We sought the biaxial strain in the (0001) plane at which the density of YAlO3 (R32) reaches 4.90 g/cm³, within 0.01 g/cm³, using PBEsol calculations in GPAW. Runs are available at -2, -1, 0, +1 and +2 % and at no other settings.

We began at 0 %, which yields 4.81 g/cm³. Given that stretching a crystal usually lowers its density, and that the value found so far is too low, the search continues at −1 %. The result there is 4.85 g/cm³.

A linear estimate based on the last two points places the target near −2.3 %. We therefore ran at −2 %, the closest setting available, and obtained 4.90 g/cm³. This meets the target within the tolerance, and the search is therefore complete.

A full record of the runs, in the order in which they were made, is given below.

| strain (%) | density (g/cm³) |
|---|---|
| 0 | 4.81 |
| −1 | 4.85 |
| −2 | 4.90 |